Goal: among 13 crystals of four elements, find one with a transverse speed of sound of 1.214 km/s (tolerance 0.090 km/s). Each candidate is calculated separately in SevenNet at the SevenNet-0 level. Listed below is the mean atomic mass of every candidate, known in advance.

\begin{tabular}{lrr}
\hline
candidate & structure & mean atomic mass (u) \\
\hline
GaInSn2O6 & R3 & 52 \\
LiInSn2O6 & R3 & 46 \\
AlGa3InN5 & Imm2 & 42 \\
PdPtTeSe & Pmm2 & 127 \\
TiSnSO2 & P4/mmm & 46 \\
Al5CoNi3Cu & P4mm & 43 \\
Ga3InSb2P2 & R3m & 79 \\
Hf2VWC4 & C2/m & 80 \\
Zr2HfNb2N5 & Cm & 62 \\
ZrHfMoN3 & P3m1 & 68 \\
Mg2Zn3CdO6 & P31m & 38 \\
Zn4SiSnO8 & I-4 & 38 \\
Mg2HgTe2Se & P3m1 & 97 \\
\hline
\end{tabular}

Guide for the choice: in earlier results for crystals of four elements, a higher mean atomic mass mostly comes with a lower transverse speed of sound.

The first calculation, for Mg2Zn3CdO6, gives 2.807 km/s. To bring the value down, Mg2HgTe2Se is chosen (mean atomic mass 97 u, higher). Result: 1.550 km/s. Since the value is too high, a crystal with a higher mean atomic mass is chosen next. This is PdPtTeSe, with 127 u, and it gives 1.148 km/s. This is the crystal that was looked for, so the search stops here.